# Finding the strain along [0001] under uniaxial stress that gives HfTaNbC3 (P3m1) a target mean nearest-neighbour distance

The aim is to find the strain along [0001] under uniaxial stress at which HfTaNbC3 (P3m1) has a mean nearest-neighbour distance of 2.237 Å (tolerance 0.001 Å). Calculations were run with rev-vdW-DF2 in CP2K 2026.2. The available settings are limited to -3, -2, -1 and 0 %.

Starting at 0 %, the value obtained is 2.240 Å.

The value so far is too high. Since stretching a crystal usually moves its atoms apart, the next run used -1 %, which gave 2.237 Å. The result falls within the tolerance, which completes the search.